The search covers 12 crystals of three elements, looking for a density of 8.77 g/cm³ with a tolerance of 0.20 g/cm³. Each candidate is calculated separately with LDA in SIESTA.

The mean atomic mass of each candidate is already known and listed below.

```json
[
  {"candidate": "B3SbN4 (C2/m)", "mean atomic mass (u)": 26.28},
  {"candidate": "LiIn2Rh (Heusler)", "mean atomic mass (u)": 84.87},
  {"candidate": "Ti2CuW3 (C2)", "mean atomic mass (u)": 118.47},
  {"candidate": "LiNbO3 (cubic perovskite)", "mean atomic mass (u)": 29.57},
  {"candidate": "MgAl2O4 (R3m)", "mean atomic mass (u)": 20.32},
  {"candidate": "Al4Ni2Mo3 (C222)", "mean atomic mass (u)": 57.02},
  {"candidate": "Al5Ru3Mo3 (Cm)", "mean atomic mass (u)": 66.00},
  {"candidate": "Sn3PbO4 (Amm2)", "mean atomic mass (u)": 78.42},
  {"candidate": "InCoSn2 (P-6m2)", "mean atomic mass (u)": 102.79},
  {"candidate": "Al3AsN2 (P3m1)", "mean atomic mass (u)": 30.65},
  {"candidate": "Mg2TeS (I-42d)", "mean atomic mass (u)": 52.07},
  {"candidate": "LiAlO2 (R-3m)", "mean atomic mass (u)": 16.48}
]
```

Among crystals of three elements, a higher mean atomic mass mostly goes with a higher density, according to earlier results. The search uses this trend to pick the next candidate. Al3AsN2 comes first and gives 3.82 g/cm³. The next candidate, LiIn2Rh, has a higher mean atomic mass of 84.87 u, chosen because the last result was too low. Its result is 8.66 g/cm³. With this result the crystal sought is found, and no further candidates are examined.